Locating a given surface energy among films that contain oxygen

Among 11 films that contain oxygen, a crystal with a surface energy of 1.11 J/m², to within 0.03 J/m², was sought. Candidates were calculated one after another with PBE+D3(BJ), using CP2K. Values of the mean nearest-neighbour distance for each candidate were available from earlier calculations and are listed in the following table.

```
candidate      crystal structure    film  mean nearest-neighbour distance (Å)
AlGaO3(0001)                 R-3   8.8 Å                                1.870
NaLaO2(11-20)               R-3m   7.2 Å                                2.286
CeO2(111)               fluorite   6.3 Å                                2.342
MgO(001)               rock salt   8.5 Å                                2.125
ZnO(10-10)              wurtzite   8.4 Å                                1.925
SiO2(110)                 rutile  11.9 Å                                1.734
SrCuO2(001)                 Cmcm   3.9 Å                                2.002
GeO2(100)                 rutile   4.4 Å                                1.845
AlInO3(001)                 C2/m  11.7 Å                                1.842
Bi2TeO2(101)              I4/mmm   3.8 Å                                2.356
LiGaO2(110)               P4/mmm   8.5 Å                                1.966
```

For films that contain oxygen, previous results indicated that the mean nearest-neighbour distance and the surface energy mostly moved in opposite directions, those with a larger mean nearest-neighbour distance having a lower surface energy. This informed the selection.

LiGaO2(110) was calculated first, and its surface energy was found to be 0.79 J/m².

The value lay below the target, so the search moved to a smaller mean nearest-neighbour distance. For SiO2(110), with 1.734 Å, the calculation gave 1.62 J/m².

A linear estimate based on the last two results gave a mean nearest-neighbour distance of about 1.877 Å. The candidate AlGaO3(0001), with 1.870 Å, was closest and resulted in 1.35 J/m².

As the value exceeded the target, the next candidate was ZnO(10-10), whose mean nearest-neighbour distance was larger at 1.925 Å. The result was 1.13 J/m².

The value agreed with the target of 1.11 J/m², so this crystal was taken as the one sought.